The aim is to find, among 11 crystals of space group P-4m2, a crystal whose density of states near the Fermi level equals 0.8 states/eV per atom to within 0.1 states/eV per atom. Candidates are evaluated successively by PBEsol calculations with VASP. The volume per atom of each candidate, known from earlier calculations, is listed below.

| candidate | volume per atom (Å³) |
|---|---|
| La2CuPdSb4 | 24.402 |
| Co3Ni3PtW | 11.481 |
| Mn2Co3Au3 | 13.528 |
| Fe2Co3Ni3 | 10.556 |
| CuAsTe2 | 27.825 |
| Th2AsPTe2 | 25.959 |
| Zr2GaSb3 | 21.915 |
| Mn2AgAuAs2 | 16.648 |
| CoNi3PdPt3 | 12.802 |
| TiWO4 | 9.698 |
| Mo2GeC | 15.583 |

The choice of the next candidate is informed by earlier results for crystals of space group P-4m2, in which the density of states near the Fermi level tends to be lower where the volume per atom is larger.

The initial candidate, Mo2GeC, returns a density of states near the Fermi level of 0.6 states/eV per atom.

This result is too low, so a crystal with a smaller volume per atom is chosen next: Co3Ni3PtW, with a volume per atom of 11.481 Å³. It gives 1.1 states/eV per atom.

A linear estimate places the target at a volume per atom of about 13.942 Å³. Among the candidates still available, Mn2Co3Au3 (13.528 Å³) lies nearest and returns 0.8 states/eV per atom.

Accordingly, this is the crystal in question, and the search ends here.